This search looks for the strain along [0001] under uniaxial stress that brings the mean nearest-neighbour distance of Hg2TeS (P3m1) to 2.6142 Å. A deviation of up to 0.0006 Å is accepted. All runs use PBEsol in GPAW 26.7.0. Only the settings -2, -1, 0, +1 and +2 % were available for the runs.

We begin at 0 %. The result is 2.6195 Å. The result so far is too high. It is known that stretching a crystal usually moves its atoms apart. The next run therefore uses -2 %. It gives 2.6146 Å. The result falls within the tolerance. In total, the search took two runs.